The aim here is to find the share of O replaced by S at which ZrO2 (Pnma) has a lattice parameter c of 7.27 Å, to within 0.06 Å, using r2SCAN+D3(BJ)-ATM in the unnamed code. Runs are only possible at the following settings: 0, 25, 75 and 100 %.

The first run, at 100 %, gives 8.12 Å.

Next came 25 %, which gave 7.13 Å. It was chosen because the first run, made at the outermost setting, had produced a value that was too high, leaving only the settings on one side.

The target is now enclosed by the results at 25 % and 100 %. Trying 75 %, which lies between them, gives 7.42 Å.

This search finds no suitable setting. The closest result is 7.13 Å, from 25 %, and it belongs to the neighbouring pair 25 % and 75 %, whose results lie on either side of the target of 7.27 Å without either being within the tolerance. A straight line between them reaches the target at roughly 49 %.

Here are all of the runs from this part, in the order in which they were made.

| share replaced (%) | c (Å) |
|---|---|
| 100 | 8.12 |
| 25 | 7.13 |
| 75 | 7.42 |